## Locating the biaxial strain in the (001) plane at which Ge2SnPb (Pmn2_1) attains a target mean nearest-neighbour distance

At which biaxial strain in the (001) plane does the mean nearest-neighbour distance of Ge2SnPb (Pmn2_1) come to 2.7125 Å, within 0.0020 Å? This question is addressed by PET-OMat-S calculations performed with UPET 0.3.1. The settings considered here are limited to -3, -2, -1 and 0 %.

A first run is performed at -1 % and gives 2.7083 Å.

The result to date is too low. It is established that stretching a crystal usually moves its atoms apart, so the search continues with 0 %, for which a value of 2.7162 Å is obtained. Neither of the neighbouring settings -1 % and 0 % reproduces 2.7125 Å within the tolerance, although their results lie on either side of it. The closest value, 2.7162 Å, is that of 0 %. A linear estimate between the two places the target at about -0.5 %.